**Adjusting the biaxial strain in the (0001) plane to obtain the required band gap in Ga3In9TeSe6S5 (P31m)**

Using GPAW 26.7.0 with PBEsol+D3(BJ), a series of runs is made to locate the biaxial strain in the (0001) plane at which the band gap of Ga3In9TeSe6S5 (P31m) matches 0.946 eV to within 0.040 eV. The geometries used here are not relaxed with the same method as the properties. They come from an earlier relaxation with PBE+D3(BJ). The available runs are restricted to -3, -2, -1 and 0 %.

The first run, at 0 %, gives 0.488 eV.

The first run was made at one end of the range of settings, and its value came out too low. Only settings on one side of it therefore remain, so -2 % was run next, giving 0.863 eV.

The last step went the right way but not far enough, so the next run is at -3 %, further on. It gives 1.052 eV.

Linear interpolation between the results for -3 % and -2 % reaches the target of 0.946 eV at about -2.4 %, which is not an available setting. Neither neighbour lies within tolerance, and the nearer result is that of -2 %, at 0.863 eV.